Which of 9 crystals that contain sulfur has a band gap of 2.159 eV, to within 0.040 eV? To answer this, candidates are calculated one after another with LMBJ in VASP. Prior to these calculations, all structures were relaxed with HSE06.

The mean atomic mass of each candidate is already known and is listed below.

| candidate | mean atomic mass (u) |
|---|---|
| In6TeSe2S12 (I4/m) | 64.7 |
| In2S3 (R-3c) | 65.2 |
| AlAuS2 (P3m1) | 72.0 |
| SiS2 (I-42d) | 30.7 |
| In2SeS4 (I4/m) | 62.4 |
| CuCSN (R3m) | 30.4 |
| In2TeS4 (I4/m) | 69.4 |
| AlCuS2 (I-42d) | 38.7 |
| In6Te2SeS12 (I4/m) | 67.0 |

Earlier results for crystals that contain sulfur show that those with a higher mean atomic mass mostly have a smaller band gap. This guides the choice of candidates.

The first candidate is AlAuS2, with a calculated band gap of 1.862 eV. The value is below the target. A lower mean atomic mass is therefore sought, and In2S3 (65.2 u) is calculated next, giving 1.786 eV. For In2S3 the result departs from the target rather than approaching it. The mean atomic mass therefore cannot be the sole guide, and further candidates are examined. As the result falls short of the target, the next candidate should have a lower mean atomic mass. In2SeS4, at 62.4 u, is chosen and yields 2.552 eV. The last two results, joined by a straight line, point to a mean atomic mass of about 63.8 u. Calculation for the nearest remaining candidate, In6TeSe2S12 with 64.7 u, returns 2.172 eV. Accordingly, this is the crystal sought, and the search is concluded.